## Finding the biaxial strain in the (001) plane that gives Al2GaAs3 (Imm2) the right mean nearest-neighbour distance

At what biaxial strain in the (001) plane does Al2GaAs3 (Imm2) arrive at a mean nearest-neighbour distance of 2.466 Å, give or take 0.001 Å? The search below answers this with PET-MAD-S 1.6 calculations in UPET. Because runs can only be performed at 0, +1, +2 and +3 %, the question comes down to choosing among these settings.

The search begins at 0 %, where the result is 2.457 Å. It is known that stretching a crystal usually moves its atoms apart. Since the value found so far is too low, the search shifts accordingly to +2 %, where the result is 2.474 Å.

Fitting a straight line to the last two points puts the target near +1.1 %. At +1 %, the nearest setting available, the result is 2.466 Å. That falls inside the tolerance, which brings the search to a close.